## Crystals that contain tin selected by band gap

Among 10 crystals that contain tin, one with a band gap of 3.19 eV within 0.10 eV is sought. Candidates are calculated one after another using HSE06 in VASP. The calculations start from structures that had already been relaxed with PBEsol.

The following table gives the known mean atomic mass of every candidate.

| candidate | structure | mean atomic mass (u) |
|---|---|---|
| SiSn3O8 | C2/m | 42.7 |
| SiSnS | P4/nmm | 59.6 |
| SnPbTeSe | R3m | 133.1 |
| HfPdSn | half-Heusler | 134.5 |
| CsRbSnI4Br2 | I-4m2 | 111.6 |
| HfNiSn | half-Heusler | 118.6 |
| SnS2 | Fd-3m | 60.9 |
| TiSnO4 | Cmmm | 38.4 |
| SrCaTiSnO6 | P4mm | 39.0 |
| BaZrTiSnO6 | F-43m | 49.1 |

The choice of candidates rests on a trend seen in earlier results for crystals that contain tin, where a higher mean atomic mass mostly comes with a smaller band gap.

Calculated first, SiSnS has a band gap of 0.00 eV. Since the result is too low, SrCaTiSnO6 is chosen next for its lower mean atomic mass (39.0 u). Its calculation yields 3.24 eV. With its result inside the tolerance, this crystal is the one sought, and no further candidates are examined.